Screening of crystals that contain tellurium for a target density

It is to be found which of 10 crystals that contain tellurium reaches a density of 5.469 g/cm³ to within 0.050 g/cm³. For this, PBE calculations in VASP are run on one candidate at a time.

The table below lists the known mean atomic mass of each candidate.

```
candidate          mean atomic mass (u)
CaMnTe2 (C2/m)                       88
Pb4Te3Se (P3m1)                     161
CuAgGeTe3 (Cm)                      104
YTe (rock salt)                     108
Be3Cd5Te8 (Cm)                      101
Zn3Cd4Te6Se (R3m)                   106
ZnSnTe2 (P4/mmm)                    110
Zn2Cd4TeS5 (P3m1)                    72
Zn4TeSe2S (Aem2)                     72
Sb4Te5Se (Cm)                       120
```

Among crystals that contain tellurium, a higher mean atomic mass has mostly been found together with a higher density in earlier results. The choice of the next candidate is guided by this.

A first calculation was made for Pb4Te3Se, giving 6.326 g/cm³. The last result lies above the target, which points to a crystal with a lower mean atomic mass. Sb4Te5Se, at 120 u, produces 5.975 g/cm³. Since the result was too high, Be3Cd5Te8 was chosen next for its lower mean atomic mass of 101 u. A value of 5.463 g/cm³ was obtained. The result matches the target, 5.469 g/cm³, and this crystal is accepted. The search is completed after three runs.